### Finding the biaxial strain in the (001) plane that sets the in-plane stress of In3As2P (Pmm2)

We ask at which biaxial strain in the (001) plane the in-plane stress of In3As2P (Pmm2) reaches −1.88 GPa, within 0.20 GPa. r2SCAN calculations in the unnamed code answer this. Calculations are available only at -2, -1, +1 and +2 %.

Run one uses +2 % and gives 1.57 GPa. So far the value is too high. The next setting is +1 %, chosen because more stretching needs more tensile stress. It gives 0.81 GPa. A straight line through the last two points meets the target near −2.5 %. We take −2 %, the nearest setting, which gives −1.78 GPa. This value is close enough to −1.88 GPa. The search is complete after three runs.

The following table gives every run in sequence.

```
strain (%),in-plane stress (GPa)
2,1.57
1,0.81
-2,-1.78
```